A target maximum zone-centre phonon frequency without LO shift among crystals of space group P4/nbm

Which of 8 crystals of space group P4/nbm has a maximum zone-centre phonon frequency without LO shift of 229.23 cm⁻¹, within 20.00 cm⁻¹? Candidates are calculated one at a time with MACE-MPA-0 using MACE 0.3.16. The table below lists the bulk modulus of each candidate. These values come from earlier calculations.

| candidate | bulk modulus (GPa) |
|---|---|
| LaIn6 | 46.35 |
| LaSi6 | 98.46 |
| NiBi4 | 44.73 |
| PtGe4 | 80.09 |
| ZrGeO4 | 219.16 |
| CsErSe4 | 38.17 |
| HfGeO4 | 229.60 |
| LaAl6 | 75.90 |

For crystals of space group P4/nbm, earlier data link bulk modulus and maximum zone-centre phonon frequency without LO shift. A higher bulk modulus mostly comes with a higher maximum zone-centre phonon frequency without LO shift. The search follows this link.

The search starts with ZrGeO4. The result is 732.82 cm⁻¹.

The result is above the target. The next candidate should have a lower bulk modulus. That is LaAl6, at 75.90 GPa, which gives 363.84 cm⁻¹.

This lies above the target. Next is CsErSe4, whose bulk modulus is lower, at 38.17 GPa. Its result is 227.61 cm⁻¹.

This crystal meets the target. No further candidates were checked.